### Choice of the share of Se replaced by S for a prescribed mean nearest-neighbour distance of PbSe (rock salt)

At which share of Se replaced by S does PbSe (rock salt) attain a mean nearest-neighbour distance of 3.1151 Å (tolerance 0.0050 Å)? This is addressed with PBE calculations performed in CP2K. Calculations are available only at the following settings: 0, 25, 50, 75 and 100 %.

An initial run at 100 % gives 3.0116 Å. With the first result, obtained at the end of the range, lying below the target, the remaining candidates all lie on one side. 75 % follows and yields 3.0393 Å. Taking the last two results as linear gives about 7 % for the target. The nearest available setting is 0 %, with 3.1148 Å. This agrees with the target within the tolerance. The search ends after three runs.